At which biaxial strain in the (001) plane does the mean nearest-neighbour distance of NiPd2PtGe4 (Pm) reach 2.4706 Å, within 0.0004 Å? We answer this with PBE calculations in the unnamed plane-wave code. Runs are possible only at -0.5, 0, +0.5 and +1 %.

The first run, at 0 %, gives 2.4678 Å. So far the value is too low. We know that stretching a crystal usually moves its atoms apart. The search therefore moves to +0.5 % and obtains 2.4706 Å. This is within the tolerance, so the search ends.